**Picking a crystal from crystals of space group Pn-3m by its bulk modulus**

I looked for a crystal among 11 crystals of space group Pn-3m with a bulk modulus of 71.02 GPa, give or take 3.00 GPa. Each candidate was calculated in turn with PET-OMAD-S in UPET 0.3.1. The table below gives the volume per atom of each candidate, taken from earlier calculations.

| candidate | volume per atom (Å³) |
|---|---|
| Ca3MgGe2 | 28.19 |
| GaCd3Pt2 | 20.36 |
| Ga3CdPt2 | 18.42 |
| Cd3Sb2 | 30.03 |
| Al3GaAu2 | 18.17 |
| Na3LiTe2 | 29.72 |
| KNa3O2 | 16.28 |
| NaLi3Te2 | 25.21 |
| Hg3As2 | 26.46 |
| Na2Se | 40.43 |
| Na2O | 20.79 |

For crystals of space group Pn-3m, earlier results point to a pattern: a larger volume per atom usually comes with a lower bulk modulus. That is what I went by here.

I started with Na3LiTe2, which gives 20.91 GPa. To bring the value up I chose Ga3CdPt2, with a smaller volume per atom (18.42 Å³). It gives 115.07 GPa. Drawing a straight line through the last two results points to a volume per atom near 23.71 Å³. I ran NaLi3Te2, with 25.21 Å³, and got 27.19 GPa. From a linear estimate over the last two runs, the volume per atom should be about 21.82 Å³. The closest remaining candidate is Na2O at 20.79 Å³, which gives 33.62 GPa. Below the target, so I went to a smaller volume per atom. GaCd3Pt2 (20.36 Å³) gives 99.56 GPa. After five runs, the search ends without a match. Going by the results so far and the rule I used to pick candidates, the crystal I am after should have a volume per atom between 20.36 Å³ and 20.79 Å³, but none of the untried candidates falls in that range. The closest I got was GaCd3Pt2, at 99.56 GPa.